# Finding the strain along [111] under uniaxial stress that gives InSb (zinc blende) the wanted volume per atom

The question for this entry: at which strain along [111] under uniaxial stress does the volume per atom of InSb (zinc blende) reach 35.23 Å³, within 0.02 Å³? We answer it with r2SCAN calculations in the unnamed code. The setup allows runs at -1, -0.5, 0, +0.5 and +1 % and at nothing in between.

A first calculation at +1 % yields 35.43 Å³. The value so far is too high. Since stretching a crystal usually gives it more volume, the next setting to try is +0.5 %, which gives 35.32 Å³. A linear estimate from the last two runs points to about +0.09 %. We run at the closest available setting, 0 %, and get 35.22 Å³. That is close enough to 35.23 Å³ to count, so the search ends after three runs.